The strain along [100] under uniaxial stress at which Ni8Si7Ge (Pm) reaches a chosen volume per atom

We look for the strain along [100] under uniaxial stress that brings the volume per atom of Ni8Si7Ge (Pm) to 12.131 Å³, allowing a deviation of 0.002 Å³. Each run uses r2SCAN in the unnamed code. Only the settings 0, +1.5, +3 and +4.5 % are available for the runs, so the answer has to be one of these.

At 0 %, the first calculation gives 12.069 Å³.

It is known that stretching a crystal usually gives it more volume. Since the value so far is too low, this points the search toward +3 %, and that setting gives 12.131 Å³.

This is within the tolerance of the target, so the search ends here.